This entry finds the thickness of a film with (100) faces at which the band gap of SnO2 (rutile) reaches 1.83 eV, within 0.02 eV. Calculations with PBE+D3(BJ) in GPAW 26.7.0 supply each value. The geometries rest on a prior relaxation with PBEsol, a different method from the one used for the values. Only the settings 4.8, 7.2, 9.5 and 11.9 Å are available for this search.

The initial setting is 11.9 Å, and the result is 1.35 eV.

The opening run takes the outermost setting and falls short of the target. No setting lies further out, so the next candidate is 9.5 Å. It gives 1.49 eV.

The value moved toward the target without reaching it. A run further on, at 7.2 Å, gives 1.58 eV.

The step went the right way and stopped short, so the run at 4.8 Å, further along, follows and gives 1.82 eV.

This lies within the tolerance, so the search stops here.